# Screening films with (11-20) faces for a chosen value of the ionisation energy

To find which of 8 films with (11-20) faces reaches an ionisation energy of 4.964 eV within 0.050 eV, the candidates are calculated one by one with optB88-vdW in VASP. Prior to the calculations reported here, each structure was relaxed with PBE.

Listed in the following table is the band gap of each candidate, as obtained in earlier calculations.

```
candidate,crystal structure,film,band gap (eV)
AlInP2(11-20),–,"8 Å, P at the surface",1.539
Si5Ge(11-20),P3m1,"7.8 Å, H-capped",1.319
GeSnTeSe(11-20),R3m,4.2 Å,0.989
CaAl2Si2(11-20),–,"8 Å, Ca at the surface",0.450
SrCaAl4Si4(11-20),–,"8 Å, Sr at the surface",0.360
SnPbSeS(11-20),R3m,6.4 Å,0.467
Al2In2SbP3(11-20),–,"8 Å, Sb at the surface",1.371
SnPbTe3(11-20),R3m,6.5 Å,0.313
```

Among films with (11-20) faces, a larger band gap has mostly gone with a higher ionisation energy in earlier results, and the choice of candidates follows this.

Starting with AlInP2(11-20), the calculation gives 5.749 eV.

To bring the value down, the next candidate is Si5Ge(11-20), whose band gap is smaller at 1.319 eV. The result is 4.965 eV.

At 4.965 eV, the result for Si5Ge(11-20) meets the target. In all, two runs were needed.